**The pressure at which HfMoN2 (P-6m2) attains a prescribed Fermi velocity**

For HfMoN2 (P-6m2), the pressure is to be found at which the Fermi velocity equals 2.282 ×10⁵ m/s within 0.009 ×10⁵ m/s. To this end, a series of calculations is performed in GPAW with r2SCAN. Runs were possible at 0, 5, 10 and 15 GPa only, and the discussion below is confined to these settings.

A first run is made at 0 GPa, yielding 2.223 ×10⁵ m/s. The value obtained at the extreme setting used first is too low. This leaves only the settings on one side to be examined, beginning with 10 GPa, for which the calculation gives 2.338 ×10⁵ m/s. A straight line through the last two results reaches the target at about 5.1 GPa. The nearest available setting is 5 GPa, which gives 2.280 ×10⁵ m/s. The result agrees with the target of 2.282 ×10⁵ m/s to within the tolerance, so no further runs are required.